Progress report: searching crystals of space group R3m for a chosen effective hole mass

The question is which of 10 crystals of space group R3m has an effective hole mass of 0.8 mₑ, within 0.1 mₑ. We calculate the effective hole mass with TPSS in VASP, one candidate at a time. For each candidate, the minimum direct gap is known from previous calculations, as listed below.

```
candidate  minimum direct gap (eV)
Si4GePbN8                     1.10
HfSi4GeN8                     1.58
Si2GeN4                       2.74
AlPN2                         1.58
AlGaO3                        2.69
AlInAs2                       0.61
Al2SbAs                       0.63
GeC                           2.93
AlBP2                         1.63
ScAlO3                        3.20
```

Within crystals of space group R3m, earlier results link a larger minimum direct gap to a larger effective hole mass in most cases. This relation shapes the choice of candidates. The search begins with AlPN2, with an effective hole mass of 0.4 mₑ. The target lies higher, so we went to a crystal with a larger minimum direct gap: Si2GeN4, at 2.74 eV, which gives 0.9 mₑ. This is within the tolerance, so this crystal is the one sought.